Finding the biaxial strain in the (0001) plane that gives BN (P6_3/mmc) the wanted band gap

The question here is at which biaxial strain in the (0001) plane the band gap of BN (P6_3/mmc) reaches 4.333 eV, within 0.010 eV. I answer it with calculations using r2SCAN in VASP. Structural relaxation was done beforehand with rev-vdW-DF2. The calculations can be set up at -3, -2, -1 and 0 %, and at no other settings.

I start at 0 %, which gives 4.148 eV. Only one direction is open now. The first run used the setting at the edge of the range and fell short, so the next run uses −1 %. Its result is 4.238 eV. Linearly, the last two runs point to about −2.1 %. The run at −2 %, as close as the settings allow, gives 4.327 eV. The target of 4.333 eV is now met within the tolerance, so the search ends after three runs.

Below is the full list of these runs, in the order in which they were run.

```
strain (%)  band gap (eV)
0                   4.148
−1                  4.238
−2                  4.327
```